The question here is at which pressure the minimum direct gap of LaScO3 (P3m1) reaches 5.70 eV, within 0.01 eV. We answer it with G0W0@PBE calculations in VASP. Before these calculations, the crystal structures had been relaxed with r2SCAN. You can choose from 0, 2, 4 and 8 GPa. Other settings cannot be run.

To begin, we calculate at 0 GPa. The result is 5.57 eV. With the first run at the end of the range already too low, every remaining candidate lies on one side. The workflow picks 4 GPa and obtains 5.68 eV. We keep going the same way, now to 8 GPa, since the last step did not reach the target. The result is 5.70 eV. This meets the target within the tolerance. The search took three runs in total.